Our question: at what share of S replaced by Se does the density of CdPbS2 (P4/mmm) reach 7.24 g/cm³, within 0.04 g/cm³? We answer it with LDA calculations in the unnamed plane-wave code. The available settings are 0, 25, 50, 75 and 100 %. No values in between can be computed here.

We start at 50 %. The result is 7.66 g/cm³. The value is above the target. With a single point we cannot yet see the direction. We try 100 %. The result is 8.06 g/cm³.

The last step went the wrong way. So we go to the other side, to 0 %. It gives 7.23 g/cm³. This is within the tolerance, and the search ends. In total we made three runs. If we interpolate between runs, the exact value of 7.24 g/cm³ falls at about 1.2 %.